# The mean nearest-neighbour distance of BN (P-6m2) as a function of share of B replaced by Ga

For BN (P-6m2), we seek the share of B replaced by Ga at which the mean nearest-neighbour distance comes to 1.71 Å within 0.02 Å, using r2SCAN+rVV10 calculations in VASP. Calculations are available only at 0, 16.7, 50, 83.3 and 100 %, so the answer must be chosen from these settings.

A first calculation at 16.7 % yields 1.49 Å. The value is below the target. As a single point gives no direction, the next run is at 0 %, which yields 1.44 Å. From a linear estimate based on the last two runs, the target should lie near 90 %. The run at 83.3 %, the nearest available setting, gives 1.71 Å. The target of 1.71 Å is thereby reached within the tolerance, after three runs in total.

A complete list of the runs, in the order they were made, appears in the table below.

```
share replaced (%)  mean nearest-neighbour distance (Å)
16.7                                               1.49
0                                                  1.44
83.3                                               1.71
```